Searching crystals of space group R-3m for a target effective hole mass

Calculations with PBEsol in FLEUR, performed for one candidate at a time, were used to find which of 8 crystals of space group R-3m has an effective hole mass of 1.6 mₑ, within 0.1 mₑ.

For each candidate, the table below lists the minimum direct gap from earlier calculations.

```
candidate  minimum direct gap (eV)
Sc2InB2N5                      1.1
LiAlO2                         6.5
KScTe2                         1.2
KYTe2                          2.1
KLaTe2                         2.0
KLaS2                          2.8
NaScO2                         4.7
CdGeN2                         1.0
```

Earlier results for crystals of space group R-3m show that those with a larger minimum direct gap mostly have a larger effective hole mass, and this trend guided the choice of candidates. Starting with Sc2InB2N5, we obtain an effective hole mass of 0.6 mₑ. The result falls short of the target. Moving to a larger minimum direct gap, we calculated NaScO2 (4.7 eV) and obtained 1.0 mₑ. Next, LiAlO2 was chosen for its larger minimum direct gap of 6.5 eV, since the previous value was too low. It yields 1.6 mₑ. With this result within the tolerance, the crystal meets the target of 1.6 mₑ, and no further candidates were examined.